### Which of the crystals that contain barium has the wanted entropy at 298 K

Task: among 11 crystals that contain barium, identify one whose entropy at 298 K is 17.53 J/(K·mol of atoms) to within 2.00 J/(K·mol of atoms). The entropy at 298 K is obtained with PBEsol calculations in VASP, one crystal at a time.

The following table lists the mean nearest-neighbour distance for each candidate, taken from earlier calculations.

| candidate | structure | mean nearest-neighbour distance (Å) |
|---|---|---|
| BaFe2P2 | I4/mmm | 2.41 |
| KBa | CsCl type | 4.39 |
| K3Ba | Fm-3m | 4.45 |
| Ba2NbAlO6 | Fm-3m | 2.14 |
| BaSrMg4Sb4 | C2/m | 2.98 |
| BaLiAs | P-6m2 | 2.88 |
| BaAuSb | P6_3/mmc | 3.02 |
| BaSr3Br2N2 | Pm | 2.77 |
| Ba2RuH6 | Fm-3m | 1.96 |
| BaHg | CsCl type | 3.54 |
| BaZn2P2 | I4/mmm | 2.64 |

In earlier results for crystals that contain barium, the mean nearest-neighbour distance and entropy at 298 K mostly rise together, a larger mean nearest-neighbour distance going with a higher entropy at 298 K. This shapes the choice. The calculation for BaLiAs, taken first, gives 35.94 J/(K·mol of atoms). Since the value exceeds the target, we choose a smaller mean nearest-neighbour distance: Ba2NbAlO6 (2.14 Å), which gives 19.91 J/(K·mol of atoms). A straight line through the last two results puts the target at a mean nearest-neighbour distance of about 2.03 Å. Of those left, Ba2RuH6 is nearest (1.96 Å) and gives 16.60 J/(K·mol of atoms). Result: Ba2RuH6 gives 16.60 J/(K·mol of atoms), which meets the target. Three runs were needed in all.